# Selecting from crystals that contain oxygen by effective electron mass

Of 10 crystals that contain oxygen, one was sought with an effective electron mass of 0.898 mₑ, within 0.030 mₑ. The effective electron mass was calculated candidate by candidate, using LDA in GPAW. Before these runs, the structures had been relaxed using PBEsol.

Earlier calculations had given the band gap for every candidate. These values are listed below.

<table>
<tr><th>candidate</th><th>structure</th><th>band gap (eV)</th></tr>
<tr><td>GeSnO4</td><td>F-43m</td><td>1.779</td></tr>
<tr><td>RbClO4</td><td>P4_2/nmc</td><td>5.420</td></tr>
<tr><td>BaSn2PbO6</td><td>I4mm</td><td>0.941</td></tr>
<tr><td>GeSnO4</td><td>Pmn2_1</td><td>0.919</td></tr>
<tr><td>NaTaO3</td><td>R-3</td><td>4.591</td></tr>
<tr><td>KHgAs3O6</td><td>R3</td><td>1.394</td></tr>
<tr><td>TaGaO4</td><td>P2/c</td><td>3.390</td></tr>
<tr><td>NaBiO3</td><td>R-3</td><td>1.220</td></tr>
<tr><td>GeSb2O6</td><td>P-31m</td><td>1.457</td></tr>
<tr><td>SiGeO4</td><td>F-43m</td><td>4.240</td></tr>
</table>

Among crystals that contain oxygen, a larger band gap had mostly gone with a larger effective electron mass in earlier results. The search was steered by this.

Started with GeSnO4 (Pmn2_1), which gave 0.191 mₑ.

Below target, so the search went to TaGaO4, whose band gap of 3.390 eV is larger. Result: 0.906 mₑ.

Its result lay within the tolerance, so this was the crystal looked for. The search ended after two runs.